This search looks for the biaxial strain in the (0001) plane that brings the minimum direct gap of Cs4TaBiCl12 (R-3m) to 1.106 eV, within 0.004 eV, using WC in PySCF. Structures were relaxed beforehand with PBE. Calculations are available at -1, -0.5, 0, +0.5 and +1 % and at no other settings.

Starting at 0 %: 1.086 eV.

The value is below the target. A single run says nothing about direction, so -0.5 % is tried as well and gives 1.066 eV.

A linear estimate from the last two runs points to about +0.50 %. The closest available setting, +0.5 %, gives 1.106 eV.

Close enough to 1.106 eV, and the search stops here.